Which biaxial strain in the (001) plane brings Li2GaRh (F-43m) to the desired minimum optical phonon frequency

Using rev-vdW-DF2 in CP2K 2026.2, I searched for the biaxial strain in the (001) plane at which the minimum optical phonon frequency of Li2GaRh (F-43m) equals 171.5 cm⁻¹, within a tolerance of 0.5 cm⁻¹. The calculations can only be carried out at -2.4, -1.2, 0, +1.2 and +2.4 %, so the answer is limited to these settings.

The starting point was 0 %, where the result was 180.5 cm⁻¹. This value is too high. As one run does not show which way to go, I tried −1.2 % next, which gave 181.3 cm⁻¹. The last step went the wrong way, so the next run was on the other side, at +1.2 %. It gave 175.0 cm⁻¹. On a straight line through the two latest runs, the target falls at about +2.5 %. The run at +2.4 %, the closest available, gave 171.5 cm⁻¹. As this is within the tolerance, no further runs were needed. The search took four runs in total.